The Fermi velocity of CuAu3 (Cu3Au type) is to be brought to 9.060 ×10⁵ m/s, within 0.008 ×10⁵ m/s. The required biaxial strain in the (001) plane is found by runs with PBE, done in VASP. Only the settings 0, +0.5, +1 and +1.5 % are available for runs.

A first run at 0 % gives 8.998 ×10⁵ m/s. Too low a value was returned by the first run. That run had been made at an extreme setting. For this reason the remaining candidates all lie on one side, and +1 % is taken next. The result is 9.062 ×10⁵ m/s. This is within the tolerance, and the search ends.